Calculations with PBEsol in GPAW are used to find the pressure that gives Mg3Cd3Sb4 (P-42m) a density of 5.70 g/cm³, with a tolerance of 0.03 g/cm³. Runs are available at 0, 1.5, 3 and 6 GPa and at no intermediate or further settings.

A first run at 0 GPa results in 5.12 g/cm³. The result so far is too low. Since pressure raises the density, the next run used 3 GPa, which gave 5.44 g/cm³. Drawing a straight line through the last two points puts the target near 5.4 GPa. The run at 6 GPa, the nearest available setting, gives 5.71 g/cm³. Since this is close enough to 5.70 g/cm³, the search is complete.

The table below lists all runs described above in the order in which they were carried out.

| pressure (GPa) | density (g/cm³) |
|---|---|
| 0 | 5.12 |
| 3 | 5.44 |
| 6 | 5.71 |